**Screening crystals of space group R3m that contain bismuth for a specified volume per atom**

Which of 11 crystals of space group R3m that contain bismuth has a volume per atom of 32.3 Å³, within 0.4 Å³? We calculate the volume per atom with LDA in CP2K 2026.2, one candidate at a time.

For every candidate the mean atomic mass is already known. The table gives it.

```
candidate	mean atomic mass (u)
ScGeBiTe4	120
MnBiSbTe4	128
GeSnBi2Te5	139
Bi2Sb2Te3Se3	128
SnBi2P2I2	122
AlBBiAs	80
InBiTeSe2	122
SiPbBi2	163
V6BiSb3	88
Bi3SbTe6	151
Ge2Bi2Te5	133
```

The choice of candidates draws on earlier results for crystals of space group R3m that contain bismuth: within this group, a larger volume per atom mostly accompanies a higher mean atomic mass.

A first calculation, for ScGeBiTe4, returns 29.1 Å³. Since the result falls short of the target, the next candidate has a higher mean atomic mass. We take GeSnBi2Te5 (139 u) and find 31.4 Å³. Drawing a straight line through the two latest results, we expect the target at a mean atomic mass of roughly 146 u. Bi3SbTe6, with 151 u, lies nearest among the rest. It yields 32.7 Å³. With this crystal the search reaches its goal. It takes three runs in all.